The task is to find, among 9 crystals of space group Imma that contain nitrogen, a crystal whose volume per atom is 11.06 Å³ to within 0.07 Å³. The volume per atom is computed with PET-OMAD-S in UPET, one crystal after another. Below is the mean atomic mass of each candidate, known before the search starts.

| candidate | mean atomic mass (u) |
|---|---|
| Zr2CN | 52.1 |
| Zr3TiN4 | 47.2 |
| ZrSi2N4 | 29.1 |
| Ge2SnN4 | 45.7 |
| TiMoN | 52.6 |
| Zr2HfTiN4 | 58.1 |
| Nb2CN | 53.0 |
| ZrTi3N4 | 36.4 |
| Si2GeN4 | 26.4 |

Among crystals of space group Imma that contain nitrogen, a higher mean atomic mass has so far mostly gone with a larger volume per atom. This guides the choice of the next candidate.

The first candidate is ZrSi2N4, and its volume per atom comes out as 10.09 Å³. As the value falls short of the target, the next candidate is chosen with a higher mean atomic mass. This is ZrTi3N4 (36.4 u), which yields 10.00 Å³. Against the expected trend, ZrTi3N4 takes us further from the target. The mean atomic mass alone does not decide the outcome, and we go on. With the value too low, the next choice is Zr3TiN4, which has a higher mean atomic mass of 47.2 u and gives 11.24 Å³. A linear estimate from the last two points suggests a mean atomic mass near 45.6 u. The closest remaining candidate is Ge2SnN4, at 45.7 u, which gives 11.03 Å³. We have found the crystal we were looking for, after four runs.